Runs with PBEsol in VASP 6.6.1 determine at which biaxial strain in the (0001) plane the mean nearest-neighbour distance of Zn7Se3S4 (R3m) comes to 2.3549 Å, within 0.0008 Å. Results can be obtained for -0.8, 0, +0.8 and +1.6 %, but not for intermediate or other settings.

The run at 0 % comes first and gives 2.3496 Å.

The value so far is too low. Since stretching a crystal usually moves its atoms apart, the next setting is +0.8 %, which gives 2.3551 Å. This lies within the tolerance, and the search is complete.